Using PET-OMat-S in UPET, we calculate the maximum zone-centre phonon frequency without LO shift of 12 crystals of space group Imm2 one by one until one reaches 246.3 cm⁻¹, within 30.0 cm⁻¹. The table below lists the bulk modulus of each candidate, taken from earlier calculations.

| candidate | bulk modulus (GPa) |
|---|---|
| Si2Ge3SnN8 | 221 |
| Mn3FeNiPd3 | 130 |
| Ca2MgCdPd | 40 |
| HfTiVN3 | 251 |
| B5As2N3 | 197 |
| GaIn2SbN2 | 85 |
| ZrHfTi3N5 | 254 |
| TiNb3N2 | 190 |
| AlGa2As3 | 62 |
| LaZnCu | 54 |
| GaIn4Bi2P3 | 44 |
| NaCdAu2Ge2 | 46 |

To choose among the candidates, we use what earlier results for crystals of space group Imm2 show: a higher bulk modulus mostly comes with a higher maximum zone-centre phonon frequency without LO shift.

First calculated is TiNb3N2, and the result is 602.4 cm⁻¹. Because this is too high, we try GaIn2SbN2, which has a lower bulk modulus (85 GPa), and obtain 516.8 cm⁻¹. The value is too high. A lower bulk modulus should help, so Ca2MgCdPd (40 GPa) is next. Its result is 242.8 cm⁻¹. With this result the search is complete, and this is the crystal that was looked for.